The maximum atomic spin moment of crystals of space group R-3m and the search for a given value

Using LDA in Quantum ESPRESSO, I calculated the maximum atomic spin moment for one candidate at a time, to find which of 9 crystals of space group R-3m reaches 2.6 μB within 0.1 μB. Earlier calculations provide the density of states near the Fermi level for all of the candidates, which I list here.

```
candidate  DOS within 0.2 eV of the Fermi level (states/eV per atom)
MnHgTeSe                                                        0.54
MnCdTeSe                                                        0.47
Al2Fe4Co                                                        0.80
In2Fe4Co                                                        0.68
CoIr                                                            1.33
NbCrN2                                                          0.50
NiPd                                                            1.58
Ga2Fe4Co                                                        0.83
MnW3                                                            0.81
```

Among crystals of space group R-3m, a higher density of states near the Fermi level has mostly gone together with a smaller maximum atomic spin moment in earlier results, and this guided the search. The first candidate was Ga2Fe4Co, for which the maximum atomic spin moment came out as 2.0 μB. That is too low, so I took a crystal with a lower density of states near the Fermi level next: MnHgTeSe, with a density of states near the Fermi level of 0.54 states/eV per atom. It gave 2.6 μB. This crystal is therefore the one sought, found after two runs.